At which biaxial strain in the (10-10) plane does the minimum optical phonon frequency of Li3N (P6_3/mmc) reach 237.74 cm⁻¹, within 0.90 cm⁻¹? Calculations with LDA in Quantum ESPRESSO answer this. Calculations are available only at the following settings: 0, +0.75, +1.5 and +2.25 %.

The search begins at 0 %, with a result of 243.99 cm⁻¹. Starting at an extreme setting gave a value above the target. The remaining candidates therefore all lie on one side, and +0.75 % is tried next. The result is 238.14 cm⁻¹. This lies within the tolerance of the target, so the search ends after two runs.